The question considered here is at which strain along [0001] under uniaxial stress the mean nearest-neighbour distance of Pt (hcp) reaches 2.7605 Å, to within 0.0010 Å. It is answered by calculations with PBE in CP2K 2026.2. Only the settings -1.5, -0.75, 0, +0.75 and +1.5 % are accessible to calculation.

The initial run is made at 0 %. It gives 2.7653 Å. The result lies above the target. To establish which way to move, a second run is made at -1.5 %, yielding 2.7779 Å. Drawing a straight line through the two most recent results, one expects the target at roughly +0.57 %. At +0.75 %, the nearest setting to this, the value is 2.7598 Å. This value lies within the tolerance, so no further runs are needed.